**Setting the band gap of Ge2Sb2Te5 (P-3m1) by varying the strain along [11-20] under uniaxial stress**

Using GLLB-SC in GPAW 26.7.0, we search for the strain along [11-20] under uniaxial stress at which the band gap of Ge2Sb2Te5 (P-3m1) equals 0.412 eV, give or take 0.005 eV. The crystal structures had been relaxed beforehand with a different method, rev-vdW-DF2. Since calculations could be done at -1.5, -1, -0.5 and 0 % only, the question must be answered among these values.

We begin at 0 % and obtain 0.516 eV. Starting from the end of the range gave a value that was too high. That leaves settings on one side only. With -0.5 % the result is 0.482 eV. A straight line through the last two runs reaches the target at about -1.53 %. The nearest available setting is -1.5 %, which gives 0.412 eV. The result is therefore acceptable and no further runs are needed.